This section follows a search for the share of Sn replaced by Si that brings the volume per atom of SnS2 (I-42d) to 26.736 Å³, with a tolerance of 0.400 Å³, based on PBE runs in VASP 6.6.1. Runs are available at 0, 25, 50, 75 and 100 % and at no other settings, which means the setting in question can only be one of these.

At 0 %, the first value obtained is 30.769 Å³. The first run sat at one end of the available settings, and its value came out too high. That left settings on one side only, so the search moved to 50 %, which gave 26.685 Å³. Since the value is within the tolerance, the search ends at this run, having used two runs in total.